## Selecting from crystals of space group P3m1 that contain sulfur by Debye temperature

The task is to find, among 14 crystals of space group P3m1 that contain sulfur, one whose Debye temperature is 142.37 K within 6.00 K. Calculations use PET-MAD-S 1.6+D3(BJ) in UPET, one crystal at a time.

Already available for all candidates is the mean atomic mass:

```
candidate	mean atomic mass (u)
MgBeHgS3	55.0
Mg2TeS	52.1
Al2CS	24.5
Cd4Hg2TeS5	94.9
MgZnHgS3	64.4
BeCdSeS	58.1
Cd6SeS5	76.1
Hg3SeS2	124.1
YAgS2	65.2
Hg2TeS	140.2
Mg3CdSeS3	45.1
Mg3Se2S	43.8
CdHgSeS	106.0
Mg2Cd4TeS5	65.5
```

Earlier results show a pattern for crystals of space group P3m1 that contain sulfur. Those with a higher mean atomic mass mostly have a lower Debye temperature, which guides the next pick.

First: BeCdSeS, with a Debye temperature of 281.99 K. Above the target. A higher mean atomic mass is tried with CdHgSeS (106.0 u), which gives 167.31 K. On a straight line through the last two points, the target lies near a mean atomic mass of 116.4 u. Hg3SeS2 (124.1 u) is nearest and yields 140.96 K. This crystal is the one looked for, found after three runs.